## Screening crystals of space group I4/mmm by longitudinal speed of sound

Among 10 crystals of space group I4/mmm, we look for a longitudinal speed of sound of 6.168 km/s, with a tolerance of 0.100 km/s. The longitudinal speed of sound is calculated with r2SCAN in the unnamed plane-wave code, one crystal after another.

Here are the mean nearest-neighbour distances of the candidates, from calculations done before.

| candidate | mean nearest-neighbour distance (Å) |
|---|---|
| NiCu2Ag | 2.592 |
| LiNi8 | 2.435 |
| TaAl3 | 2.712 |
| K4IBr2Cl | 3.487 |
| La3TeS2 | 2.951 |
| Sc2Al4FeGe2 | 2.559 |
| Nb3CN2 | 2.164 |
| Ta8Cr | 2.776 |
| C | 1.518 |
| TaNb2 | 2.852 |

Among crystals of space group I4/mmm, a larger mean nearest-neighbour distance has in earlier results mostly gone with a lower longitudinal speed of sound, and we use this to pick the next candidate.

We start with K4IBr2Cl, which gives 3.163 km/s. This is too low, so we go to a crystal with a smaller mean nearest-neighbour distance: La3TeS2, whose mean nearest-neighbour distance is 2.951 Å. It gives 4.475 km/s. A straight line through the last two points reaches the target at a mean nearest-neighbour distance near 2.259 Å. The best match left is Nb3CN2, with a mean nearest-neighbour distance of 2.164 Å, which gives 7.986 km/s. From the last two results, a linear estimate suggests a mean nearest-neighbour distance of about 2.572 Å. We take Sc2Al4FeGe2, the nearest remaining crystal at 2.559 Å, and get 6.504 km/s. A straight line through the last two results puts the target at a mean nearest-neighbour distance of about 2.649 Å. Of the crystals left, NiCu2Ag comes nearest, at 2.592 Å, and gives 4.781 km/s. We did not find the crystal we were looking for. The results and the guiding rule narrow the mean nearest-neighbour distance down to the range from 2.559 Å to 2.592 Å, yet no untried candidate on our list sits inside it. Of everything computed, Sc2Al4FeGe2's value of 6.504 km/s came closest.